Crystals of space group R-3m screened for a given shear modulus

The task was to find which of 11 crystals of space group R-3m had a shear modulus of 120.0 GPa, within 4.0 GPa. The shear modulus was calculated with AM05 in SIESTA 5.4.2 for one candidate at a time. The table below gives the formation energy for each candidate, taken from calculations made earlier.

```
candidate	formation energy (eV/atom)
AgAu3O2	0.107
Cd2NF	-0.561
MgSn2As2	-0.239
ScAlN2	-1.779
InCuO2	-1.061
SrCaO2	-2.941
SrLa	0.111
AlNi	-0.415
Cu3AgO2	-0.259
YAlN2	-1.504
MgSn2Bi2	-0.012
```

For crystals of space group R-3m, earlier results had shown that the formation energy and the shear modulus mostly moved in opposite directions, with a higher formation energy giving a lower shear modulus. We relied on this when choosing. First, MgSn2As2 was calculated, giving a shear modulus of 29.8 GPa. Since the value was too low, the next candidate had a lower formation energy. This was ScAlN2, with a formation energy of −1.779 eV/atom, and it gave 166.2 GPa. Drawing a straight line through the last two results gave a formation energy of about −1.257 eV/atom for the target. We chose InCuO2, whose formation energy of −1.061 eV/atom was nearest among those left, and obtained 31.1 GPa. The last two results, joined by a straight line, suggested a formation energy of about −1.533 eV/atom. The next run was therefore for YAlN2, at −1.504 eV/atom, and gave 107.6 GPa. No crystal was found. The guiding rule, together with the values obtained so far, narrowed the expected formation energy to the range from −1.779 eV/atom to −1.504 eV/atom, yet no candidate left untried lay within it. The nearest value came from YAlN2, which gave 107.6 GPa.